I searched for the share of F replaced by Cl that gives CsF (rock salt) a volume per atom of 35.164 Å³, accepting a deviation of 0.700 Å³. All runs used PET-OMAD-S with UPET 0.3.1. The available settings are limited to 0, 25, 50, 75 and 100 %, so the answer has to be taken from among these.

At 100 %, the calculation gives 40.868 Å³. Since the starting point was an extreme setting and the result was too high, the search can only move in one direction. The next candidate is 75 %, and it yields 38.143 Å³.

A straight line through the last two runs reaches the target at about 48 %. The nearest available setting is 50 %, which gave 34.941 Å³. That is close enough to the target of 35.164 Å³, and the search concludes after three runs.